The target is a band gap of 2.402 eV, with a tolerance of 0.090 eV. There are 9 crystals of space group I-42m that contain sulfur to choose from. Each band gap comes from a PBE calculation in SIESTA 5.4.2. Earlier calculations give the formation energy for every candidate. They are listed here.

```
candidate   formation energy (eV/atom)
Zr3HfS8                          -1.45
ZnAg2GeS4                        -0.34
Li3PS4                           -1.03
Mg2GaCuS4                        -1.01
ZnAg2SnS4                        -0.36
ZnAg2PbS4                        -0.25
Li4TiS4                          -1.39
Li2TiCu2S4                       -0.93
ZnAg2SiS4                        -0.46
```

Candidates are chosen with one trend in mind. In earlier results for crystals of space group I-42m that contain sulfur, those with a higher formation energy mostly show a smaller band gap.

Candidate one is Mg2GaCuS4. Its calculated band gap is 1.578 eV. The value is too low. The next crystal, Li4TiS4, has a lower formation energy of -1.39 eV/atom. The result is 2.392 eV. This crystal meets the target. No further candidates were checked.